## MoP (WC type): finding the pressure that gives the wanted minimum optical phonon frequency

We calculate the minimum optical phonon frequency of MoP (WC type) with PET-OMAD-S in UPET 0.3.1 at several values of the pressure, and stop when it reaches 420.33 cm⁻¹ within 1.00 cm⁻¹. At present the workflow accepts just the settings 0, 2, 6 and 8 GPa.

We begin with a run at 0 GPa, which gives 394.68 cm⁻¹. At the outermost setting the first run gives a value that is too low. The remaining candidates all lie on one side, and the next run, with 2 GPa, gives 402.58 cm⁻¹. By a linear estimate, the target lies at about 6.5 GPa. The run at 6 GPa, the nearest available setting, gives 415.68 cm⁻¹. A linear estimate from the last two runs puts the target near 7.4 GPa. We run the nearest available setting, 8 GPa, and get 420.35 cm⁻¹. The run at 8 GPa gives 420.35 cm⁻¹ and meets the target of 420.33 cm⁻¹. The search takes four runs.